A search of crystals of four elements for a given net spin moment per atom

Problem: find one of 9 crystals of four elements with a net spin moment per atom of 2.5 μB, allowing 0.1 μB. Calculations use WC in FLEUR MaX-R8.1, one candidate at a time. The geometries used here come from an earlier relaxation with PBE.

From earlier calculations, the candidates have the following density of states near the Fermi level:

| candidate | structure | DOS within 0.2 eV of the Fermi level (states/eV per atom) |
|---|---|---|
| MnFeCo3Pt3 | P4mm | 1.031 |
| MnFeCoPt | Pmmm | 0.829 |
| Gd2AlCo2As | P4mm | 0.879 |
| Hf3VCN3 | Amm2 | 0.378 |
| CoPtSiGe | Pmm2 | 0.587 |
| Ti2Co5NiMo2 | P4/mmm | 1.048 |
| HfCrCN | P4/mmm | 0.453 |
| MnCoNi2B2 | Fmm2 | 0.862 |
| FeNiPtW | P4mm | 0.820 |

In earlier results for crystals of four elements, crystals with a higher density of states near the Fermi level mostly have a larger net spin moment per atom. This rule, which applies to crystals of four elements, directs the search.

A first calculation, for MnFeCoPt, yields a net spin moment per atom of 2.2 μB. This is too low, so a crystal with a higher density of states near the Fermi level is tried next: Gd2AlCo2As, whose density of states near the Fermi level is 0.879 states/eV per atom. It gives 2.5 μB. The search therefore ends with this crystal.